Control of the minimum direct gap of Ga2SeS (single layer) by biaxial strain in its plane

We sought the biaxial strain in its plane at which the minimum direct gap of Ga2SeS (single layer) reaches 3.260 eV, within 0.020 eV, using HSE03 calculations in VASP. The calculations used structures that had previously been relaxed with PBEsol. The calculations are limited to -2, -1, 0, +1 and +2 %.

The initial run at 0 % resulted in 3.194 eV. Since one run alone gives no direction and the value was too low, a second run followed at +2 %. It yielded 2.726 eV. The last run moved away from the target, so we went to the opposite side, at -2 %. This gave 3.289 eV.

The target lies between the results at -2 % and 0 %, so the next run was at -1 %, between them. It gave 3.247 eV. This meets the tolerance. In total, the search required four runs. Interpolating between the runs, exactly 3.260 eV would be reached at about -1.31 %.